Adjusting the pressure to obtain a chosen change in volume per atom for CO2 (P6_222)

At which pressure does the change in volume per atom of CO2 (P6_222) come to -3.2 %, within 0.2 %? This is determined here by calculations with LDA, carried out in CP2K. Runs can be performed at 3, 6, 9 and 12 GPa, and at no settings in between.

At 3 GPa, the first calculation gives a value of -1.1 %. The opening run sat at one end of the available settings, and the value it produced was too high. The remaining candidates all lie on one side, so 6 GPa comes next. Its result is -2.2 %. According to a straight line through the previous two runs, the target lies at about 8.7 GPa. At 9 GPa, the setting closest to this, the calculation gives -3.2 %. The result lies within the tolerance, and the search is complete after three runs.